### Finding a crystal with a target Young's modulus among crystals that contain carbon

Our question is which of 13 crystals that contain carbon has a Young's modulus of 91.26 GPa, allowing a tolerance of 20.00 GPa. We calculate the Young's modulus with MACE-MPA-0 in MACE 0.3.16, one candidate after another. The volume per atom of each candidate is already known from earlier calculations, and the table below lists it.

```
candidate	structure	volume per atom (Å³)
Ti3Nb2C2N3	Imm2	10.3
Si6GeSn4C	Pc	22.4
Ge3Sn2C	P3m1	22.7
HfTaMoC3	P-3m1	11.3
Mo6C5	C2/m	11.4
Ge3C	P-4m2	16.9
FeCo2SnC	P4/mmm	11.2
TaNbC2	P4/mmm	11.3
NbAlC2	R-3m	10.8
Zr2CN	P4/mmm	12.6
Si2GePb2C3	Fmm2	16.6
TaNbC2	C2/m	11.3
ZrHfAl4C5	R3m	12.1
```

Earlier work on crystals that contain carbon shows a trend that helps here, since a larger volume per atom tends to come with a lower Young's modulus. Following this trend, we can pick the next candidate more sensibly.

1. The first candidate is Mo6C5, and the calculation gives a Young's modulus of 278.80 GPa.
2. Since the result is too high, the next candidate should have a larger volume per atom. Si2GePb2C3, at 16.6 Å³, gives 94.23 GPa.

This crystal therefore meets the target of 91.26 GPa within the tolerance, and the search stops after two runs.